Which biaxial strain in the (100) plane gives YBiSeO2 (Cmcm) the wanted volume per atom

Here is how I found the biaxial strain in the (100) plane at which YBiSeO2 (Cmcm) has a volume per atom of 17.180 Å³, to within 0.050 Å³. All runs were done with PET-OMAD-S in UPET 0.3.1. I should add that I can only run the calculations at -1.2, 0, +1.2 and +2.4 % and at nothing in between.

The first setting was +1.2 %, with a result of 17.813 Å³. Since the value was too high and stretching a crystal usually gives it more volume, the sensible next step was -1.2 %. It gave 17.177 Å³. Since this lies within the tolerance, the search was complete after two runs.